The target is a density of 6.29 g/cm³ ± 0.20 g/cm³. Among 16 crystals of space group Fm-3m, candidates are calculated one by one using PBE (GPAW 26.7.0).

Known values of mean atomic mass for all candidates are as follows.

| candidate | mean atomic mass (u) |
|---|---|
| TaFePb2O6 | 74.72 |
| Cs2SnI6 | 127.33 |
| ZrNbPb2O6 | 69.45 |
| Cs2CuF6 | 49.26 |
| Rb2NaYF6 | 39.68 |
| K2CuBiBr6 | 83.01 |
| HgPb2TeO6 | 83.86 |
| Ba2MgTeO6 | 52.26 |
| Ba2ZnReO6 | 62.22 |
| Ba2TiNbO6 | 51.14 |
| Ta3Nb | 158.94 |
| CsRbCd2F6 | 55.72 |
| Ba2NaLiH6 | 31.06 |
| Ba2TaRuO6 | 65.27 |
| Ni3Pd | 70.62 |
| K2ReI6 | 113.98 |

Among crystals of space group Fm-3m, previous calculations indicate that those with a higher mean atomic mass mostly have a higher density, which is used to select the next candidate.

The first calculation, for Ba2NaLiH6, yields 3.68 g/cm³.

The result is too low. Next is a crystal with a higher mean atomic mass: Ba2ZnReO6, with 62.22 u. It gives 7.54 g/cm³.

From a linear fit to the last two results, the target corresponds to a mean atomic mass near 52.13 u. Ba2MgTeO6, at 52.26 u, is calculated next: 6.26 g/cm³.

The crystal therefore matches the target of 6.29 g/cm³ within tolerance, after three runs.